We calculate the density of 16 crystals that contain nitrogen one by one with PET-OMat-S in UPET until one reaches 11.45 g/cm³ within 0.30 g/cm³.

The table below lists the known mean atomic mass of every candidate.

```
candidate      structure  mean atomic mass (u)
MgGaN             P4/nmm                    36
Zr3CN                R3m                    60
WSiN2               P3m1                    60
ScAl2Ga3N6          P3m1                    33
Sn3P2N2           P2_1/m                    64
Zr2NbCN2            P3m1                    53
ZrTaRuN3             P-6                    69
CrMo2N3           Cmc2_1                    48
Nb4C3N             Pm-3m                    53
HfWN2              P-6m2                    98
Sc3Al3Ga5BN12       P31m                    31
Al3Sb2N            I-4m2                    56
Hf3Ge3N8             P-6                    62
TaNb4N5            P-6m2                    62
Hf3Mo3CN5           P3m1                    75
V6PN2               P312                    41
```

For crystals that contain nitrogen, earlier results link a higher mean atomic mass to a mostly higher density, and the search relies on this link. The first candidate is ScAl2Ga3N6, and its density comes out as 4.58 g/cm³. We continue with Hf3Mo3CN5, whose mean atomic mass is higher at 75 u, because the last result is too low. This yields 11.36 g/cm³. With this value within the tolerance, the search has found its crystal after two runs.